Selection of crystals of space group P6/mmm by maximum zone-centre phonon frequency without LO shift

This memo describes a search among 8 crystals of space group P6/mmm for one with a maximum zone-centre phonon frequency without LO shift of 1492.5 cm⁻¹, within 40.0 cm⁻¹. Candidates are calculated one by one with PBE in VASP.

The mean atomic mass of each candidate is already known and is listed below.

| candidate | mean atomic mass (u) |
|---|---|
| CdBi2 | 176.79 |
| NbB2 | 38.18 |
| LaH2Cl | 44.09 |
| CdC6 | 26.35 |
| Ag2Bi | 141.57 |
| Cd | 112.41 |
| PrHg2 | 180.70 |
| VAl2 | 34.97 |

For crystals of space group P6/mmm, earlier results indicate that the maximum zone-centre phonon frequency without LO shift is mostly lower where the mean atomic mass is higher. This trend is used to select the next candidate. A first calculation, for Ag2Bi, gives 120.2 cm⁻¹. To raise the result, the next crystal has a lower mean atomic mass: CdC6, at 26.35 u. Its calculation gives 1493.2 cm⁻¹. The search is therefore complete, with this crystal as the result after two runs.